To find a crystal among 12 crystals that contain nitrogen whose density is 7.8 g/cm³, within 0.3 g/cm³, we run PBE calculations in VASP for one candidate at a time. The candidates and their known mean atomic mass are these:

```
candidate          mean atomic mass (u)
GaB4PN4 (R3m)                      20.0
Al3InN4 (P-43m)                    31.5
TiMo2N3 (P-3m1)                    47.0
NbCr2CN2 (P3m1)                    39.5
AlIn2SbN2 (I-4m2)                  67.7
ZrTiW2N2 (Amm2)                    89.1
In2PN (P-4m2)                      68.7
Hf4Ti2C3N3 (Pm)                    74.0
MnN (NiAs type)                    34.5
TaVN2 (Amm2)                       65.0
Ti5SiN8 (F-43m)                    27.1
LiCNO (Cm)                         12.2
```

For crystals that contain nitrogen, a higher mean atomic mass mostly goes with a higher density, as earlier results show. We use this to choose among the candidates.

The first candidate is ZrTiW2N2, and its density comes out as 11.1 g/cm³. Being above the target, this points to a lower mean atomic mass, so we try TaVN2 at 65.0 u. It yields 10.9 g/cm³. The result is too high. Following the rule of thumb, we pick NbCr2CN2, which has a lower mean atomic mass of 39.5 u, and obtain 7.1 g/cm³. A straight line through the last two results puts the target at a mean atomic mass of about 44.2 u. Of the remaining candidates, TiMo2N3 comes nearest with 47.0 u, and it gives 7.8 g/cm³. The result agrees with 7.8 g/cm³ within the tolerance, so this is the crystal that was sought.